Here we have 9 films that contain aluminium. We want one whose ionisation energy is 3.569 eV, give or take 0.090 eV. The runs use PBE in CP2K, one candidate at a time. Before these calculations, all structures had been relaxed with PBEsol.

The band gap of every candidate is known from earlier calculations. Here they are.

| candidate | crystal structure | film | band gap (eV) |
|---|---|---|---|
| LiAlO2(11-20) | R-3m | 5.6 Å | 3.497 |
| ScAlN2(110) | P4/mmm | 8.6 Å | 1.361 |
| Al2In3SbAs4(010) | Cm | 4.3 Å | 1.592 |
| AlAuAsBr(010) | Cc | 18.2 Å | 1.695 |
| Al2SbAs(11-20) | P3m1 | 6.3 Å | 0.545 |
| AlGaO3(11-20) | R3c | 7.3 Å | 2.263 |
| Sc3Al2N5(110) | I4/mmm | 4.3 Å | 1.269 |
| AlIn2Sb2As(100) | Imm2 | 4.4 Å | 1.284 |
| GaAlN2(11-20) | R3m | 4.7 Å | 1.432 |

Earlier results hold a useful hint for films that contain aluminium. Those with a larger band gap tend to have a higher ionisation energy. So the band gap guides the search.

First we calculate Al2In3SbAs4(010). Its ionisation energy is 5.263 eV. The result is too high. A crystal with a smaller band gap should help. We choose Sc3Al2N5(110), at 1.269 eV, and get 3.561 eV. This crystal meets the target of 3.569 eV. The search ends after two runs.